PBE calculations in the unnamed code, one candidate at a time, are used to find which of 12 crystals that contain nickel has a density of 9.56 g/cm³ to within 0.20 g/cm³. Already available for all candidates is the mean atomic mass:

```
candidate      structure  mean atomic mass (u)
Fe2Ni2Mo            C2/m                  65.0
Mn3Ni3AsP2           P-6                  53.1
AlNiCu2            F-43m                  53.2
Ni8Si7Ge              Pm                  46.2
Ni2SiGe           Pmc2_1                  54.5
Zr2CoNi2RuSi4       C222                  57.2
Fe4Co3Ni          P4/mmm                  57.4
CoNiCuRh            Pmm2                  71.0
Ni12Pd2Pt           C2/m                  74.1
Al6NiRh3Ru2         Pmmm                  61.0
NiAg2Ru           P4/mmm                  93.9
Cr3NiC4             Pmmm                  32.8
```

For crystals that contain nickel, earlier results link mean atomic mass and density: where the mean atomic mass is higher, the density is mostly higher as well. This sets the order of the search.

1. The search starts at Fe4Co3Ni, which gives a density of 8.25 g/cm³.
2. Too low. CoNiCuRh, whose mean atomic mass is 71.0 u, is higher in mean atomic mass and gives 9.66 g/cm³.

This crystal matches the target within the tolerance, which ends the search after two runs.